# Sheets that contain nitrogen selected by electron affinity

Which of 11 sheets that contain nitrogen has an electron affinity of 2.459 eV, to within 0.100 eV? The electron affinity is obtained candidate by candidate from PBEsol calculations in GPAW 26.7.0. From earlier calculations, the candidates have the following values of band gap.

| candidate | band gap (eV) |
|---|---|
| Al4P3N | 1.214 |
| GaN | 2.022 |
| BiSbN2F2 | 1.816 |
| BiAsN2F2 | 2.400 |
| AlN | 2.963 |
| BiPN2F2 | 2.623 |
| AlB2N3 | 3.902 |
| Al2PN | 0.879 |
| B2SbN | 0.193 |
| B2AsN | 1.146 |
| AlB3N4 | 4.185 |

In earlier work on sheets that contain nitrogen, crystals with a larger band gap were mostly found to have a smaller electron affinity. The search uses this tendency to select candidates.

The initial calculation, for BiAsN2F2, yields 3.614 eV. A result above the target calls for a crystal with a larger band gap. The next candidate, AlB2N3 (3.902 eV), gives 1.610 eV. Following a straight line through the two most recent results leads to a band gap near 3.266 eV. The next candidate is therefore AlN, at 2.963 eV, giving 2.459 eV. The result matches the target of 2.459 eV within the tolerance, so this is the crystal that was looked for.